# Strain along [001] under uniaxial stress and the volume per atom of KLaTi2O6 (I-42m)

Calculations with PET-OMat-S in UPET are used to find the strain along [001] under uniaxial stress at which KLaTi2O6 (I-42m) attains a volume per atom of 12.169 Å³, to within 0.010 Å³. Runs can be carried out at -1, 0, +1 and +2 %, and at no other setting.

Starting at -1 %, the calculation returns 12.101 Å³. The value obtained so far is too low. Since stretching a crystal usually gives it more volume, the next run uses +1 %, which gives 12.198 Å³. A straight line through the last two runs reaches the target at about +0.4 %. The nearest available setting is 0 %, which gives 12.150 Å³. No available setting meets the target within the tolerance. The target of 12.169 Å³ lies between the results for the neighbouring settings 0 % and +1 %, but neither result is close enough. The nearest is 0 %, with 12.150 Å³, and a linear interpolation between the two reaches the target at about +0.4 %.